This work finds, by PBEsol calculations with VASP, the biaxial strain in the (111) plane for which the band gap of InP (zinc blende) equals 0.355 eV to within 0.010 eV. The accessible settings are limited to -0.75, 0, +0.75 and +1.5 %.

Initially, at 0 %, the value is 0.566 eV. Above target after one run, the search continues at -0.75 %, with a result of 0.591 eV.

Reversing direction, we run at +0.75 % and obtain 0.458 eV. From a straight line through the two latest results, the target lies near +1.91 %. We use +1.5 %, the closest setting, and obtain 0.357 eV. This lies within the tolerance of the target, so the search ends after four runs.